We have 16 crystals of four elements and want the one whose bulk modulus is 158 GPa, give or take 7 GPa. Each candidate is calculated separately with MACE-MPA-0+D3(BJ) in MACE 0.3.16. Previous calculations have already provided the formation energy of all candidates, as shown here:

```
candidate,structure,formation energy (eV/atom)
Al2In2Sb3P,Pmm2,-0.12
LaTi2AgO6,P4/mmm,-2.93
Al2Ga2InP5,Pm,-0.41
ScTiTaO6,P4_2nm,-3.32
LiInI2Br2,P2/m,-1.22
Ga4TeSe2S,Cm,-0.55
Ba3Hf2SnO9,P-3m1,-3.25
HfTiPb2O6,Amm2,-2.65
Cs2BiSbO4,P1,-1.62
Sr2ZrHfO6,P4/m,-3.56
ZrPtSe2S2,Pm,-0.88
Na2CaZrO4,P1,-2.84
Hf3Ge3N4O6,Amm2,-1.84
Mg2Pb3SeS4,R3m,-0.93
BaYbPI,R3m,-1.64
ZnBe3Se3S,R3m,-0.80
```

Looking at earlier results for crystals of four elements, the ones with a higher formation energy mostly show a lower bulk modulus, so the formation energy serves as a guide in the choice.

First up is HfTiPb2O6, with a bulk modulus of 127 GPa.

The result is below the target, so I moved to a crystal with a lower formation energy, namely Ba3Hf2SnO9 (-3.25 eV/atom). That gives 155 GPa.

So this crystal is the one, found after two runs.